**Mean nearest-neighbour distance of Ga3In2Sb5 (R3m) as a function of biaxial strain in the (0001) plane**

Which biaxial strain in the (0001) plane gives Ga3In2Sb5 (R3m) a mean nearest-neighbour distance of 2.7509 Å, within 0.0020 Å? This is found by calculation, with SevenNet-l3i5 in SevenNet. The choice is restricted to -2, -1, 0, +1 and +2 %.

First run at 0 %: the result is 2.7342 Å. So far the result is too low. It is known that stretching a crystal usually moves its atoms apart. The search therefore moves to +1 %, which gives 2.7427 Å. Drawing a straight line through the last two results puts the target near +2.0 %. At +2 %, the nearest available, the value is 2.7513 Å. This lies close enough to the target of 2.7509 Å, and the search stops after three runs.